## A target effective hole mass among crystals of space group I-4

Among 13 crystals of space group I-4, we look for one with an effective hole mass of 1.199 mₑ within 0.100 mₑ. SCAN calculations in VASP handle one candidate after the other.

The following table lists the band gap for each candidate, taken from earlier calculations.

<table>
<tr><th>candidate</th><th>band gap (eV)</th></tr>
<tr><td>YScGa2N4</td><td>2.871</td></tr>
<tr><td>BaWMoPbO8</td><td>3.796</td></tr>
<tr><td>YGa2InN4</td><td>1.637</td></tr>
<tr><td>ZrHf2TiO8</td><td>3.771</td></tr>
<tr><td>Y2AlGaN4</td><td>3.101</td></tr>
<tr><td>Sc2CdS4</td><td>2.689</td></tr>
<tr><td>ZrHfTiGeO8</td><td>3.587</td></tr>
<tr><td>GaInHgTe4</td><td>0.669</td></tr>
<tr><td>MgCdGe2As4</td><td>0.580</td></tr>
<tr><td>NaGa2AgTe4</td><td>0.956</td></tr>
<tr><td>Sc2AlGaN4</td><td>3.155</td></tr>
<tr><td>AlGaIn2N4</td><td>1.327</td></tr>
<tr><td>Ga2CdS4</td><td>2.685</td></tr>
</table>

In earlier results, crystals of space group I-4 whose band gap is larger mostly show an effective hole mass that is larger. The choice of candidates relies on this. We start with Ga2CdS4, whose effective hole mass comes out as 0.527 mₑ. That is too low, so the next candidate has a larger band gap: ZrHfTiGeO8, at 3.587 eV. It gives 2.108 mₑ. From a straight line through the last two points, the target lies at a band gap near 3.068 eV. The nearest remaining crystal, Y2AlGaN4 at 3.101 eV, returns 1.220 mₑ. With this result inside the tolerance, the search is complete.